The question is this. At which share of Sn replaced by Sb does the density of states near the Fermi level of SnO (P4/nmm) reach 0.072 states/eV per atom, within 0.009 states/eV per atom? Calculations with rev-vdW-DF2 in Quantum ESPRESSO 7.5 will answer it. Runs are possible at 0, 6.25, 12.5 and 25 %, and at no other setting.

The search starts at 12.5 %, which gives 0.118 states/eV per atom. The value is above the target. The direction to move is not yet known, so we try 6.25 %. The result is 0.066 states/eV per atom. That value falls within the tolerance, and the search stops here.